Selection among crystals of space group P2_1/m by band gap

This search looks for a crystal with a band gap of 1.038 eV, within 0.080 eV, among 12 crystals of space group P2_1/m. Each candidate is calculated separately with rev-vdW-DF2 as implemented in VASP. The table below lists the mean nearest-neighbour distance of each candidate, taken from earlier calculations.

| candidate | mean nearest-neighbour distance (Å) |
|---|---|
| Pb3TeO6 | 2.064 |
| PbSnS2 | 2.721 |
| ReMoS4 | 2.394 |
| Re2Te3Se | 2.620 |
| Pb3SeO6 | 1.974 |
| Sn2PbO3 | 2.198 |
| Pt2Se3S | 2.491 |
| MoO3 | 1.770 |
| Pb3SO6 | 1.879 |
| TiSe3 | 2.500 |
| TiPtSe4 | 2.535 |
| WMoSe3S | 2.476 |

Earlier results for crystals of space group P2_1/m show that those with a larger mean nearest-neighbour distance mostly have a smaller band gap. This guides the choice of candidates.

The search begins with Sn2PbO3, which gives 0.643 eV. As the result lies below the target, Pb3TeO6 is chosen next for its smaller mean nearest-neighbour distance of 2.064 Å. It yields 1.078 eV. The value is within the tolerance of the target, so this is the crystal that was looked for, and two runs were needed.